# Adjusting share of Zn replaced by Al to set the transverse speed of sound of ZnRh (CsCl type)

For ZnRh (CsCl type), the share of Zn replaced by Al giving a transverse speed of sound of 3.629 km/s, within 0.020 km/s, was sought. The runs used PBEsol in VASP 6.6.1. Runs were available for 0, 25, 50, 75 and 100 %, and only for these.

A first run was made at 25 %. It gave 3.077 km/s. Since the result was too low and a single run gave no direction, a second run followed at 75 %. The result was 3.575 km/s. The direction was right but the target was not yet reached, so a run at 100 % followed, giving 3.617 km/s. With this the target of 3.629 km/s was met within the tolerance, and the search stopped.